The task is to determine at which thickness of a film with (110) faces the surface energy of AlCo (CsCl type) comes to 2.182 J/m² within 0.006 J/m². Each run is a PBE calculation in the unnamed code. In this exercise the calculations can be carried out only at the settings 4, 6, 8 and 10 Å, so the answer must be chosen from among these values.

Our first run is made at 10 Å, and it gives 2.147 J/m². The first run sat at the very edge of the available settings, and its value came out too low. That leaves only one direction in which to move, so the next run uses 8 Å. The result is 2.166 J/m². We are closer but not yet there, so we continue in the same direction to 6 Å, where we find 2.183 J/m². This falls within the tolerance, and with it the search ends after three runs in all.